Searching crystals that contain silicon for a target formation energy

To find which of 11 crystals that contain silicon reaches a formation energy of −0.4311 eV/atom within 0.1000 eV/atom, calculations with MACE-MPA-0 in MACE are made candidate by candidate. The table below summarises the volume per atom of the candidates, known from earlier calculations.

| candidate | volume per atom (Å³) |
|---|---|
| HfSiGeSnO8 (Pmmm) | 10.9 |
| Zr3SiO8 (Pmm2) | 11.3 |
| Mg2SiO4 (I4/mmm) | 9.4 |
| Mg3Si2GeP6 (P31m) | 22.1 |
| Mn3Si (P6_3/mmc) | 11.0 |
| Ti6AlSiC4 (P-6m2) | 12.4 |
| Si2GeSn2C3 (Fmm2) | 15.7 |
| Zr2Ti2Si3Ge (Pm) | 16.5 |
| MnCoSi (half-Heusler) | 13.5 |
| TiSi2SnO8 (Pm) | 9.8 |
| TaW2Si4Ge2 (Cm) | 14.3 |

Among crystals that contain silicon, a larger volume per atom has mostly gone with a higher formation energy in earlier results, and this guides the search.

Calculated first, Zr3SiO8 gives −3.1359 eV/atom.

Next, because the value is too low, comes Mg3Si2GeP6, whose volume per atom of 22.1 Å³ is larger. Its result is −0.2559 eV/atom.

Since the result is too high, the next candidate has a smaller volume per atom. This is Zr2Ti2Si3Ge, at 16.5 Å³, and it gives −0.7983 eV/atom.

The search ends here without a suitable crystal. Its guiding rule, applied to the results obtained so far, points to a volume per atom between 16.5 Å³ and 22.1 Å³, yet no remaining candidate lies in this interval. Closest was Mg3Si2GeP6, with −0.2559 eV/atom.